The task is to find the pressure at which the mean nearest-neighbour distance of ZrNCl (R-3m) reaches 2.3167 Å, within 0.0020 Å. We answer this with PET-OMat-S+D3(BJ) calculations in UPET. The available settings are 0, 1.5, 3, 4.5 and 6 GPa. Calculations at any other setting cannot be requested.

We start at 0 GPa and obtain 2.3340 Å. So far the result is too high, and pressure usually brings the atoms closer together. The search therefore moves to 3 GPa, on the side that corrects this, and obtains 2.3172 Å. With that, the target is reached within the tolerance and the workflow stops.